Finding the right strain along [010] under uniaxial stress for a target uniaxial stress in InI (Cmcm)

For InI (Cmcm), I searched for the strain along [010] under uniaxial stress that sets its uniaxial stress to 0.195 GPa, within 0.040 GPa, using r2SCAN in VASP 6.6.1. I could only run the calculations at -1.6, -0.8, +0.8 and +1.6 %, so the answer has to come from those settings.

I began with -0.8 %, which gives -0.206 GPa. So far the value was too low. It is well established that more stretching needs more tensile stress, so the next setting to try was +1.6 %, and it gave 0.362 GPa. Fitting a straight line to the last two runs points to about +0.89 %. The nearest setting, +0.8 %, gives 0.189 GPa. This is within the tolerance, so the search is over.